Which of these 12 crystals of space group P-4m2 has a minimum optical phonon frequency of 24.1 cm⁻¹, within 4.0 cm⁻¹? I answered this with PBEsol calculations in VASP, one candidate after another. Below is the bulk modulus of each candidate, taken from earlier calculations.

\begin{tabular}{lr}
\hline
candidate & bulk modulus (GPa) \\
\hline
TaW7 & 306.35 \\
Cd3HgS4 & 61.45 \\
Na2MgZnAs2 & 39.13 \\
Y2AlInN4 & 126.23 \\
YInN2 & 122.91 \\
In3CuP2Te2 & 57.74 \\
HfSiC2 & 176.27 \\
Sc2AlInN4 & 153.66 \\
Y3GaN4 & 124.15 \\
In4Sb3N & 53.58 \\
Mg2TeSe & 41.63 \\
Cd4TeS3 & 55.59 \\
\hline
\end{tabular}

I rely on a trend seen in earlier results for crystals of space group P-4m2: those with a higher bulk modulus mostly have a higher minimum optical phonon frequency.

The first run, on Cd3HgS4, gives 30.3 cm⁻¹.

That is too high, so I take a crystal with a lower bulk modulus: In4Sb3N, with 53.58 GPa. It gives 23.8 cm⁻¹.

So this is the one, found after two runs.